The aim is to find the share of S replaced by Se at which Cd2TeS (P3m1) has a density of 5.58 g/cm³, to within 0.02 g/cm³. Calculations were performed with Stillinger-Weber using LAMMPS. Results exist for the settings 0, 25, 50, 75 and 100 % only. Intermediate settings were not computed.

A first calculation at 100 % gives 5.83 g/cm³. The search began at the end of the range of settings. That result exceeded the target, which leaves settings in only one direction. Accordingly, 50 % followed, with a result of 5.66 g/cm³. A straight line through the last two runs reaches the target at about 26 %. The nearest available setting is 25 %, which gives 5.57 g/cm³. With this result the target of 5.58 g/cm³ is met within the tolerance, and the search ends.